# The band gap of crystals of space group I-42m and the selection of a candidate

We looked for a crystal with a band gap of 0.77 eV, within 0.10 eV, among 12 crystals of space group I-42m. Each candidate was calculated in turn with AM05 in VASP 6.6.1. Previous calculations supplied the volume per atom of all candidates, which are set out in the following table.

\begin{tabular}{lr}
\hline
candidate & volume per atom (Å³) \\
\hline
CaZr2PbO6 & 13.5 \\
Zn2GaCuS4 & 18.9 \\
Zn2InCuS4 & 20.1 \\
CdCu2GeSe4 & 22.9 \\
BaSrZr2O6 & 14.2 \\
ZnCu2SiTe4 & 26.2 \\
Zn2GaCuTe4 & 27.6 \\
LuScAl2O6 & 9.5 \\
In2HgTe4 & 35.2 \\
Cu2HgSnS4 & 21.1 \\
CaTi2PbO6 & 11.6 \\
ZnCu2GeSe4 & 21.6 \\
\hline
\end{tabular}

For crystals of space group I-42m, earlier work had found that the band gap tended to be smaller when the volume per atom was larger. This served as a guide in choosing candidates.

The first candidate was ZnCu2SiTe4, whose band gap came out at 0.25 eV. The result fell short of the target, and a candidate with a smaller volume per atom was chosen, CdCu2GeSe4 at 22.9 Å³. This gave 0.00 eV. The calculation for CdCu2GeSe4 went against the rule of thumb and led away from the target. Evidently more than the volume per atom mattered. The search went on. As the value was below the target, Zn2GaCuS4 was calculated next, having a smaller volume per atom, 18.9 Å³. It gave 1.36 eV. Too high a value led to ZnCu2GeSe4, whose volume per atom of 21.6 Å³ was larger. The calculation gave 0.00 eV. A straight line through the last two results put the target at a volume per atom of about 20.1 Å³. Of the candidates left, Zn2InCuS4 came nearest, at 20.1 Å³, and it gave 0.86 eV. This result met the target of 0.77 eV within the tolerance, so the crystal sought had been identified after five runs.